We sought the biaxial strain in the (110) plane at which the minimum direct gap of Sr2HfTiO6 (I4/m) reaches 2.69 eV, within 0.01 eV, using PBEsol calculations in VASP 6.6.1. Only the settings 0, +1, +2 and +3 % are accessible in the present set of runs.

Starting from 0 %, we obtain 2.74 eV.

+2 % was tried next, because the first run, made at the end of the range of settings, gave a value that was too high and left candidates on one side only. It gave 2.63 eV.

From a straight line through the two most recent points, the target lies at roughly +0.9 %. At +1 %, the closest setting available, we obtain 2.69 eV.

The result agrees with the target of 2.69 eV within the tolerance, so the search stopped here.